### Finding the biaxial strain in the (0001) plane that gives Ge3N4 (P6_3/m) a set mean nearest-neighbour distance

Goal: a mean nearest-neighbour distance of 1.8219 Å ± 0.0007 Å for Ge3N4 (P6_3/m), by varying the biaxial strain in the (0001) plane. Calculations: PET-OMAD-S, UPET 0.3.1. Runs can be made at -1.5, -1, -0.5 and 0 % only.

First, at 0 %, the result is 1.8357 Å.

Stretching a crystal usually moves its atoms apart. With the value too high, the search moves to −0.5 %, which gives 1.8312 Å.

The last two runs, joined by a straight line, point to about −1.53 %. At −1.5 %, the closest available, the result is 1.8224 Å.

This lies within the tolerance. Done after three runs.

Each run described so far appears below, first to last.

```
strain (%)  mean nearest-neighbour distance (Å)
0                                        1.8357
−0.5                                     1.8312
−1.5                                     1.8224
```